Question: at which share of Cd replaced by Hg does the mean nearest-neighbour distance of ZnCd3Se2S2 (Pmm2) reach 2.4917 Å, within 0.0002 Å? Answered with r2SCAN calculations in VASP 6.6.1. Calculations can be done at 0, 33.3, 66.7, 83.3 and 100 % only.

Initial setting 33.3 % gives 2.4878 Å.

The value is below the target, and the direction is not yet known. Second run at 0 % gives 2.4858 Å.

Drawing a straight line through the last two results gives about 98 %. 100 % is the nearest setting and yields 2.4971 Å.

A straight line through the last two runs reaches the target at about 52 %. Nearest available setting: 66.7 %, giving 2.4910 Å.

Bracketed by 66.7 % and 100 %. Next run at 83.3 %, between them, gives 2.4916 Å.

That is near enough to 2.4917 Å, so the search ends after five runs.

Between the runs, an interpolation puts exactly 2.4917 Å at about 83.6 %.